Selection of a crystal with a target electron affinity from single layers

Calculations with vdW-DF in SIESTA are used to identify which of 11 single layers has an electron affinity of 4.17 eV, within 0.05 eV. The candidates are treated one at a time. All values refer to crystal structures that had been relaxed with PBE+D3(BJ) in an earlier step. The following table lists the band gap of the candidates, taken from earlier calculations.

```
candidate,band gap (eV)
Pd3P2S8,1.83
BiI3,2.62
GaSe,2.17
Bi2Se3,1.11
MoSeS,1.60
W2Se3S,1.73
LaBiS2O,0.95
MoSe2,1.56
ZrHfS4,1.16
WMoSe2S2,1.70
BiSbTe3,0.98
```

Within single layers, earlier results show a smaller electron affinity mostly accompanying a larger band gap, which guides the selection.

1. A first calculation for GaSe yields 3.77 eV.
2. The result lies below the target. Moving to a smaller band gap, the next candidate is W2Se3S, at 1.73 eV, and it gives 3.79 eV.
3. Since the value is too low, a candidate with a smaller band gap follows, namely ZrHfS4 with 1.16 eV. The calculation gives 5.24 eV.
4. This is too high, so a crystal with a larger band gap is taken next: WMoSe2S2, whose band gap is 1.70 eV. It gives 4.04 eV.
5. A straight line through the last two results puts the target at a band gap of about 1.64 eV. Of those left, MoSeS comes nearest (1.60 eV), and it gives 4.20 eV.

This candidate meets the target of 4.17 eV: MoSeS gives 4.20 eV. The search required five runs.